At which biaxial strain in the (0001) plane does the density of C (P6_3/mmc) reach 3.599 g/cm³, within 0.010 g/cm³? We answer this with PBEsol calculations in GPAW. The choice is limited to -2, -1, 0, +1 and +2 %, the only settings at which runs can be made.

The search begins at 0 %, which gives 3.554 g/cm³. The value is too low. Since stretching a crystal usually lowers its density, the next setting to try is -2 %, which gives 3.698 g/cm³.

From the last two runs, a linear estimate puts the target at about -0.6 %. At -1 %, the nearest available setting, the result is 3.625 g/cm³. Here the search ends without a match. The results for -1 % and 0 % bracket 3.599 g/cm³, but neither is close enough. The best available is -1 %, giving 3.625 g/cm³. Straight-line interpolation puts the target at about -0.6 %.

The table below lists all runs described above, in the order in which they were made.

```
strain (%)  density (g/cm³)
0                     3.554
-2                    3.698
-1                    3.625
```